## Search among sheets that contain indium for a target ionisation energy

A crystal with an ionisation energy of 4.92 eV, within 0.09 eV, is sought among 11 sheets that contain indium. One candidate at a time is calculated with HSE06 in VASP. The crystal structures had been relaxed beforehand with a different method, PBE+D3(BJ). Previous calculations give the band gap of all candidates. They are shown in the following table.

| candidate | form | band gap (eV) |
|---|---|---|
| InAgI4 | single layer | 1.6 |
| InCuTe2 | 2 layers | 1.3 |
| Ga5InTe6 | 2 layers | 1.8 |
| InSe | parallel, Se over a hollow | 1.8 |
| InAgCl4 | single layer | 3.5 |
| GaInSeS | single layer | 2.3 |
| InClO | 2 layers | 4.0 |
| InTe | turned 180°, Te over a hollow | 1.5 |
| InBiTeSe2 | single layer | 1.0 |
| InS | parallel, S over a hollow | 2.2 |
| GaInTe2 | 2 layers | 1.4 |

For sheets that contain indium, earlier results link the band gap to the ionisation energy. Those with a larger band gap mostly have a higher ionisation energy. The search makes use of this trend. The first candidate is Ga5InTe6, with an ionisation energy of 5.27 eV. Since the value is too high, InTe is taken next for its smaller band gap of 1.5 eV. The result is 5.28 eV. Against expectation, the result for InTe is further from the target. The band gap gives only a rough guide. Since the value is too high, InCuTe2 is taken next for its smaller band gap of 1.3 eV. The result is 4.93 eV. This crystal is the one that was sought. Its value matches the target of 4.92 eV within the tolerance.